Biaxial strain in the (100) plane required for a target effective hole mass in SiGeN2O (P2_1)

At which biaxial strain in the (100) plane does the effective hole mass of SiGeN2O (P2_1) come to 1.93 mₑ, within 0.01 mₑ? Calculations with revPBE+D3(BJ)-ATM in the unnamed plane-wave code answer this. Runs are possible at -0.75, 0, +0.75 and +1.5 % and at no other setting.

The search begins at 0 %. The result is 1.86 mₑ. This is too low, and one run alone does not show which way to go, so a second run is made at -0.75 %. It gives 1.78 mₑ.

A linear estimate from the last two runs puts the target at about +0.66 %. We run the nearest available setting, +0.75 %, and get 1.93 mₑ. The value falls within the tolerance of the target, which completes the search in three runs.